Goal: find the biaxial strain in the (0001) plane at which TiMoN2 (P-6m2) has a mean nearest-neighbour distance of 2.148 Å (±0.001 Å). All runs used PBE in VASP. Runs are only available at -0.8, 0, +0.8 and +1.6 %.

At +1.6 % the result is 2.172 Å.

Stretching a crystal usually moves its atoms apart. With the current value too high, that points to +0.8 %, and the run there gives 2.164 Å.

A linear estimate from the last two runs points to about -0.80 %, so I ran the nearest setting, -0.8 %: 2.148 Å.

Close enough to 2.148 Å, so that ends the search after three runs.